The density of BiSb7Te12 (R3m) is to be brought to 6.562 g/cm³, within 0.008 g/cm³, by choosing the biaxial strain in the (0001) plane. The calculations use CP2K 2026.2 with PBE+D3. Calculations can be done at -1, 0, +1 and +2 % and at no other setting.

The first run, at 0 %, gives 6.513 g/cm³. It is known that stretching a crystal usually lowers its density. With the current value too low, the search continues at -1 %, which yields 6.559 g/cm³. With this value the target of 6.562 g/cm³ is met, and no further run is needed.